The task is to find a crystal with a bulk modulus of 119.0 GPa among 13 crystals of three elements. A result within 8.0 GPa counts. We run PET-OMAD-S in UPET, one candidate at a time. Before we start, here is the volume per atom of each candidate, taken from earlier calculations.

```
candidate,volume per atom (Å³)
Pb3As2O8 (C2),15.3
Cs3RbBr4 (Pm-3m),45.1
AlPO4 (I-4),15.8
K4ICl3 (Pm-3m),34.3
MgNi2Sn (Heusler),14.1
Hf5Nb2N7 (C2/m),11.2
ZnGaCu (Pmmm),15.5
ZrGeO4 (I4_1/a),10.4
TlCu2S2 (I4/mmm),18.3
Si3Ge5Sn2 (R3m),24.0
CaRu2Ge2 (I4/mmm),17.7
LuZrRu2 (Heusler),17.2
K2IBr (P4/mmm),39.3
```

Among crystals of three elements, a larger volume per atom mostly goes with a lower bulk modulus. This guides our choice. Candidate one is Cs3RbBr4, with a result of 12.4 GPa. With the result below the target, the search moved to K4ICl3, whose volume per atom is smaller at 34.3 Å³, and obtained 16.3 GPa. Since the value is too low, a crystal with a smaller volume per atom is chosen next. This is TlCu2S2, with 18.3 Å³, and it gives 48.2 GPa. To bring the value up, the next candidate has a smaller volume per atom: ZrGeO4 (10.4 Å³). The result is 217.7 GPa. Draw a straight line through the last two results. It puts the target at a volume per atom of about 15.0 Å³. Of the candidates left, Pb3As2O8 comes nearest, at 15.3 Å³. It gives 35.1 GPa. From a straight line through the last two results, we expect the target near a volume per atom of 13.0 Å³. Among those left, MgNi2Sn is nearest, with 14.1 Å³. There we get 120.4 GPa. This crystal is the one we were looking for.